**Determination of the strain along [001] under uniaxial stress that yields a prescribed electronic permittivity in BaTiO3 (P4mm)**

A sequence of runs with PBE in Quantum ESPRESSO 7.5 is carried out to identify the strain along [001] under uniaxial stress at which the electronic permittivity of BaTiO3 (P4mm) equals 5.88 within 0.01. The settings considered here are restricted to -3, -2, -1 and 0 %.

Starting at 0 %, the calculation gives 5.80. The first calculation used the setting at one end of the range and gave a value below the target. The search was accordingly restricted to the remaining side, where -2 % yielded 5.96. From a straight line through the two most recent results, the target is expected at about -1.0 %. The run is made at -1 %, the nearest available setting, and gives 5.88. The result is therefore sufficiently close to the target of 5.88, and no further runs were needed.